**Search over biaxial strain in the (11-20) plane for a chosen maximum zone-centre phonon frequency without LO shift of LiNbO3 (R3c)**

We want the biaxial strain in the (11-20) plane at which LiNbO3 (R3c) has a maximum zone-centre phonon frequency without LO shift of 857.10 cm⁻¹, to within 0.60 cm⁻¹. To find it we run PET-OMat-S in UPET at several settings. Only -1, -0.5, 0, +0.5 and +1 % are available as settings for a run.

Starting point: +1 %, which gives 846.12 cm⁻¹. The first run sat at one end of the available range and came out too low, so only settings on one side remain. The next run uses +0.5 % and gives 848.66 cm⁻¹.

A linear estimate from the last two runs points to about -1.16 %. We run at the closest available setting, -1 %, and get 857.36 cm⁻¹. That is close enough to 857.10 cm⁻¹ to count, so the search ends after three runs.